We need the strain along [100] under uniaxial stress that brings the maximum zone-centre phonon frequency without LO shift of NbAs (I4_1md) to 268.1 cm⁻¹, within 0.4 cm⁻¹. Runs are made with PBEsol in GPAW 26.7.0. The run grid is fixed at -1.5, 0, +1.5 and +3 %. Points between these settings cannot be run.

The first run is at 0 %. It gives 272.5 cm⁻¹.

Above target. We try +3 % to learn which way to move. It gives 267.8 cm⁻¹.

The run at +3 % gives 267.8 cm⁻¹. This is within tolerance. Done in two runs.

An exact 268.1 cm⁻¹ would fall near +2.81 %, interpolated between runs.